Matching a target electron affinity within a set of films with (010) faces

We want to find which of 11 films with (010) faces has an electron affinity of 3.301 eV, within 0.070 eV. We calculate the electron affinity for one candidate at a time with r2SCAN in VASP 6.6.1. Before these calculations, we relax the crystal structures with PBE.

The following table shows the band gap of the candidates, which earlier calculations provide.

| candidate | crystal structure | film | band gap (eV) |
|---|---|---|---|
| CuSbSe2(010) | Pnma | 8.1 Å | 0.57 |
| Pb5TeS4(010) | C2/m | 8.6 Å | 1.57 |
| CuAsS(010) | Pnma | 5.7 Å | 1.10 |
| AlH3(010) | Pnnm | 7.4 Å | 3.55 |
| GeSe2(010) | Fdd2 | 22.1 Å | 1.36 |
| Al6SbAs4P(010) | Cm | 18.4 Å | 1.13 |
| AlBN2(010) | – | 10 Å, Al at the surface | 2.45 |
| GaCuSeS(010) | Cc | 7.8 Å | 1.43 |
| NbAlO4(010) | Cmmm | 13.2 Å | 2.06 |
| HfO2(010) | P2_1/c | 7.8 Å | 2.35 |
| Ge3TeSeS(010) | Cm | 8.0 Å | 0.88 |

Earlier results for films with (010) faces show that those with a larger band gap mostly have a smaller electron affinity. I use this to guide the choice. We start with GeSe2(010), whose electron affinity comes out at 4.653 eV. Because the result is too high, we move to a larger band gap and choose HfO2(010) (2.35 eV). Its result is 1.569 eV. We fit a straight line to the last two results and obtain a band gap of about 1.79 eV for the target. The closest remaining candidate, Pb5TeS4(010) with 1.57 eV, gives 3.326 eV. The result falls within the tolerance, so this is the crystal the search is after.